At which biaxial strain in the (100) plane does the in-plane stress of BaCaTi2O6 (Pmm2) come to -7.578 GPa, within 0.600 GPa? This was determined from PBEsol calculations in the unnamed code. Only a fixed set of settings can be used for the runs, namely -2.4, -1.2, +1.2 and +2.4 %.

Starting at -1.2 %, the result is -3.178 GPa.

The value so far is too high. Since more stretching needs more tensile stress, the next run uses -2.4 %, which gives -7.291 GPa. With this, the tolerance is satisfied and the search was stopped.